## Search for a given minimum direct gap among crystals that contain tellurium

To find which of 9 crystals that contain tellurium came to a minimum direct gap of 2.325 eV, within 0.060 eV, candidates were calculated singly in VASP 6.6.1 with HSE06. Before these calculations, all structures had been relaxed with PBEsol. The following table gives the known mean atomic mass of each candidate.

```
candidate       structure  mean atomic mass (u)
SnPb4TeS4             R3m                120.33
ZnBe3Cd2Te3Se3       P31m                 78.08
Zn4TeSe3            P-43m                 78.25
Mg4Te2SeS           P-42m                 57.93
Zn4Te2SeS            P3m1                 78.47
Mg2Cd2Te3Se            C2                 91.90
RbHfAgTe3          P2_1/m                125.77
CdHgSn2Te4             Cm                132.60
CdPb2Te2S           P-3m1                135.68
```

The choice of candidates followed earlier results for crystals that contain tellurium, in which a higher mean atomic mass mostly came with a smaller minimum direct gap. The first candidate was Zn4Te2SeS, whose minimum direct gap came out as 1.469 eV. Too low. The search moved to a lower mean atomic mass and chose Mg4Te2SeS, at 57.93 u, which gave 2.716 eV. The result was too high, so a crystal with a higher mean atomic mass was taken next: ZnBe3Cd2Te3Se3, whose mean atomic mass is 78.08 u. It gave 2.342 eV. With this result the crystal sought was found, and no further candidates were calculated.